**The biaxial strain in the (001) plane at which MgO (rock salt) reaches a chosen minimum direct gap**

I looked for the biaxial strain in the (001) plane at which MgO (rock salt) has a minimum direct gap of 5.88 eV, allowing 0.04 eV either way, using r2SCAN+D3(BJ) in VASP. As it stands, we can compute results at -2.4, -1.2, 0, +1.2 and +2.4 % and at no other settings.

A first run at +1.2 % gave a value of 5.68 eV.

This value is too low. As one run does not show which way to go, I tried -1.2 % next, which gave 6.03 eV.

The last two runs, joined by a straight line, suggest about -0.2 %. At 0 %, the nearest setting available, the result was 5.88 eV.

As this is within the tolerance, no further runs were needed. The search took three runs in total.